**Screening bismuth-doped crystals for a desired substitution energy**

The question considered here is which of 13 bismuth-doped crystals reaches a substitution energy of 1.92 eV to within 0.20 eV. Calculations in the unnamed plane-wave code with r2SCAN+D3(BJ) address it, candidate by candidate. The change in volume per atom of each candidate is known from earlier calculations and is listed in the following table.

```json
[
  {"candidate": "In2S3", "crystal structure": "R-3c", "defect": "Bi-doped, cell of 40 atoms", "change in volume (%)": 1.5},
  {"candidate": "Sb2AsS2", "crystal structure": "C2/m", "defect": "Bi-doped, cell of 30 atoms", "change in volume (%)": 2.5},
  {"candidate": "As2S3", "crystal structure": "P2_1/c", "defect": "Bi-doped, cell of 40 atoms", "change in volume (%)": 0.9},
  {"candidate": "PtTe2", "crystal structure": "CdI2 type", "defect": "Bi-doped, cell of 27 atoms", "change in volume (%)": 0.3},
  {"candidate": "MoTeSe", "crystal structure": "P-6m2", "defect": "Bi-doped, cell of 24 atoms", "change in volume (%)": 0.1},
  {"candidate": "Sb2TeSe2", "crystal structure": "R3m", "defect": "Bi-doped, cell of 35 atoms", "change in volume (%)": 0.6},
  {"candidate": "CdSbS2Br", "crystal structure": "C2/m", "defect": "Bi-doped, cell of 30 atoms", "change in volume (%)": 3.3},
  {"candidate": "CuInS2", "crystal structure": "I-42d", "defect": "Bi-doped, cell of 32 atoms", "change in volume (%)": 3.9},
  {"candidate": "HfS3", "crystal structure": "P2_1/m", "defect": "Bi-doped, cell of 32 atoms", "change in volume (%)": 2.8},
  {"candidate": "Cd2SiGeO6", "crystal structure": "R3", "defect": "Bi-doped, cell of 40 atoms", "change in volume (%)": 4.9},
  {"candidate": "SiB3", "crystal structure": "Imma", "defect": "Bi-doped, cell of 64 atoms", "change in volume (%)": 2.2},
  {"candidate": "TaSe2", "crystal structure": "P-6m2", "defect": "Bi-doped, cell of 36 atoms", "change in volume (%)": 0.8},
  {"candidate": "Pt4Te7S", "crystal structure": "P3m1", "defect": "Bi-doped, cell of 36 atoms", "change in volume (%)": 0.3}
]
```

Among bismuth-doped crystals, a larger change in volume per atom has generally been found to accompany a higher substitution energy in earlier results. The selection of candidates is guided accordingly.

The first candidate is Bi-doped Sb2AsS2, with a substitution energy of 0.27 eV.

This value is too low, so a crystal with a larger change in volume per atom is considered next: Bi-doped CuInS2, whose change in volume per atom is 3.9 %. It gives 2.43 eV.

A linear estimate from the last two results puts the target near a change in volume per atom of 3.6 %. The closest remaining candidate is Bi-doped CdSbS2Br (3.3 %), which yields 1.81 eV.

This crystal is therefore the one that was sought, and the search ends after three runs.